## Tuning the strain normal to the plane of V2GeO4F2 (Pnma) by biaxial strain in the (100) plane

The aim is to find the biaxial strain in the (100) plane at which V2GeO4F2 (Pnma) has a strain normal to the plane of 0.846 %, within 0.200 %. Method: PBEsol in the unnamed code. Calculations can be done at -2, -1, +1 and +2 % and at no other setting.

At -2 % the result is 1.737 %. The current value is too high. It is known that a crystal that is stretched in a plane usually gets thinner across it. This points to +1 %, and the run there gives -0.864 %. A linear estimate from the last two runs puts the target near -1.0 %. The closest setting, -1 %, gives 0.864 %. This meets the target of 0.846 % within the tolerance, and the search ends after three runs.